So for TiAl (WC type), we're looking for the pressure where the density comes out at 4.190 g/cm³, within 0.020 g/cm³. The runs are AM05, done in SIESTA 5.4.2. Runs are possible at 0, 4, 8 and 12 GPa. That's the full list.

Let's begin at 0 GPa. We get 3.818 g/cm³.

Right now we are too low. Here is the physics: pressure raises the density. That points to 8 GPa. The result is 4.071 g/cm³.

Put a straight line through those two points. The target sits at roughly 11.8 GPa. We run 12 GPa, the nearest setting, and get 4.186 g/cm³.

That is close enough to 4.190 g/cm³. The search is done after three runs.